Search over biaxial strain in the (001) plane for the target volume per atom of TiRh (P4/mmm)

For TiRh (P4/mmm), we vary the biaxial strain in the (001) plane and calculate the volume per atom with PW91 in GPAW 26.7.0 until it meets 15.151 Å³, within 0.008 Å³. The search is limited to the settings 0, +1.2, +2.4 and +3.6 %.

The first run, at +1.2 %, gives 15.109 Å³. The current result is too low, and stretching a crystal usually gives it more volume. The next run therefore uses +2.4 % and yields 15.155 Å³. This value falls within the tolerance, and the search concludes.